Picking a crystal by its bulk modulus among crystals of four elements

Out of 12 crystals of four elements, we want the one with a bulk modulus of 176 GPa, give or take 7 GPa. Each candidate gets its own LDA run in VASP 6.6.1.

Each candidate has a known mean nearest-neighbour distance from earlier calculations. They are listed below.

| candidate | structure | mean nearest-neighbour distance (Å) |
|---|---|---|
| NaLaTi2O6 | Pmm2 | 2.0579 |
| ZrTiNi2Ge2 | P-4m2 | 2.4449 |
| Mg4TeSe2S | Amm2 | 2.5157 |
| BeCdSeS | P3m1 | 2.2155 |
| AlGa2InO6 | R3 | 1.9171 |
| CdHgSeS | P3m1 | 2.5458 |
| Li5InTeN2 | P4/mmm | 2.1094 |
| CsBa2PCl2 | P-6m2 | 3.2145 |
| CsSc3Au2Te6 | C2/m | 2.8548 |
| MgZn2CdO4 | P3m1 | 1.9684 |
| Zn3CdSe3S | R3m | 2.3831 |
| YSc2AlN4 | P2/m | 2.1957 |

Earlier results on crystals of four elements tell us something. Mean nearest-neighbour distances and bulk moduli mostly move in opposite directions there. A larger mean nearest-neighbour distance points to a lower bulk modulus. That guides the search.

Start with Zn3CdSe3S. It comes out at 71 GPa. The value is too low, so we move to a smaller mean nearest-neighbour distance. We take MgZn2CdO4 (1.9684 Å) and get 138 GPa. Below target. Next is AlGa2InO6, whose mean nearest-neighbour distance is smaller, at 1.9171 Å. We get 222 GPa. Here is where the search stands after three runs. Going by the results and the rule that guided us, the crystal we want should have a mean nearest-neighbour distance between 1.9171 Å and 1.9684 Å. No candidate left to try sits in that window. The closest result was for MgZn2CdO4, with 138 GPa.